Selecting from films that contain ruthenium by work function

We seek, among 10 films that contain ruthenium, a crystal with a work function of 4.845 eV. A deviation of 0.020 eV is accepted. Each candidate is calculated separately with PBEsol, using GPAW. The table below gives the mean nearest-neighbour distance of each candidate, taken from earlier calculations.

```
candidate        crystal structure    film  mean nearest-neighbour distance (Å)
AlRu(110)                CsCl type   8.4 Å                                2.568
RuO2(100)                   rutile   8.9 Å                                1.906
AlRu2Mo(110)               Heusler   6.4 Å                                2.559
TiGaNiRu(110)                 P4mm   6.5 Å                                2.492
Al4RuOs(110)                  C2/m   8.8 Å                                2.540
TiNbRu2(110)               Heusler   4.4 Å                                2.535
Zr3Ru2WSi3(010)               Amm2  11.8 Å                                2.554
ZrRu(110)                CsCl type  11.4 Å                                2.734
NbAlRu2(110)               Heusler   4.3 Å                                2.514
AlCoRu(001)                   Cmcm   8.5 Å                                2.418
```

We draw on earlier results for films that contain ruthenium. In these, a larger mean nearest-neighbour distance usually comes with a smaller work function. The search is guided accordingly.

The search starts with AlRu(110), which gives 4.745 eV. Too low. We move to a smaller mean nearest-neighbour distance and select NbAlRu2(110), with 2.514 Å. There the value is 4.626 eV. This result for NbAlRu2(110) runs against the rule of thumb. Other factors besides the mean nearest-neighbour distance play a part. The search proceeds. We were below the target. Following the rule of thumb, we tried AlCoRu(001), whose mean nearest-neighbour distance of 2.418 Å is smaller. The result was 4.843 eV. With this result the target is met. The search ends here.